Among 16 crystals that contain fluorine, the aim is to find one with a volume per atom of 9.569 Å³, within 0.600 Å³. The volume per atom is calculated with PBE in SIESTA, one candidate at a time.

The mean atomic mass of each candidate needs no new calculation. It is given in the table below.

```
candidate,structure,mean atomic mass (u)
KMgF3,cubic perovskite,24.1
Na3ScCl4F2,I4/mmm,29.4
Y3AlF12,Im-3m,32.6
CsRbMnF6,F-43m,43.0
LuYF6,P2/m,47.2
Na2HF,P4/mmm,16.5
Na2ScAgF6,Fm-3m,31.3
K2CoAgF6,Fm-3m,35.9
NaLiP2F12,R-3m,20.0
CaMgI2F2,R-3m,59.4
YAlF6,P4/mmm,28.7
K2AuWF6,Fm-3m,57.3
ScF3,Fm-3m,25.5
KAlAgF5,Pmmm,33.6
Na2LiInF6,Fm-3m,28.2
ScH2F,P4/mmm,16.5
```

For crystals that contain fluorine, those with a higher mean atomic mass have mostly shown a larger volume per atom in earlier results. The choice of the next candidate follows this pattern.

The search starts with K2AuWF6, which gives 24.163 Å³. Too high a value calls for a lower mean atomic mass. The candidate ScF3, with 25.5 u, is calculated next and gives 9.582 Å³. This crystal is therefore the one sought, and the search ends.